### Crystals that contain boron screened by density

Here 9 crystals that contain boron are searched for a density of 5.719 g/cm³, within 0.100 g/cm³. PET-OMAD-S runs in UPET take them one after another. Candidates with their known mean atomic mass:

| candidate | structure | mean atomic mass (u) |
|---|---|---|
| LiSiBO4 | I-4 | 15.69 |
| In2B2SbP3 | Cmm2 | 58.24 |
| In3BAs4 | P-43m | 81.87 |
| Al2InBP4 | P3m1 | 37.94 |
| AlBSbAs | R3m | 58.62 |
| GaB2N3 | Imm2 | 22.23 |
| Al3In2B3N8 | Pm | 28.44 |
| B3Sb2As | Imm2 | 58.48 |
| BP | WC type | 20.89 |

In earlier results on crystals that contain boron, mean atomic masses and densities mostly rise together: a higher mean atomic mass, a higher density. That guides the choice.

1. To begin, BP was calculated. It gives 3.356 g/cm³.
2. Too low. A crystal with a higher mean atomic mass comes next: AlBSbAs, at 58.62 u. It gives 4.755 g/cm³.
3. To bring the value up, the next candidate has a higher mean atomic mass: In3BAs4 (81.87 u). It returns 5.698 g/cm³.

The search ends here, after three runs. This crystal is the one sought.